Determination of the share of Mg replaced by Zn at which MgTe (wurtzite) attains a target density

The aim was to find the share of Mg replaced by Zn for which the density of MgTe (wurtzite) equals 4.2 g/cm³ to within 0.1 g/cm³. To this end, PET-MAD-S 1.6 calculations were run with UPET. Calculations can be performed only at the following settings: 0, 25, 62.5, 75 and 100 %.

The search was started at 0 %. The result was 3.7 g/cm³. A value below the target was obtained in the first run, which used a setting at one end of the range. The search is therefore continued on the one remaining side, with 25 %. The result is 4.2 g/cm³. The tolerance is met, and the search is concluded with two runs in total.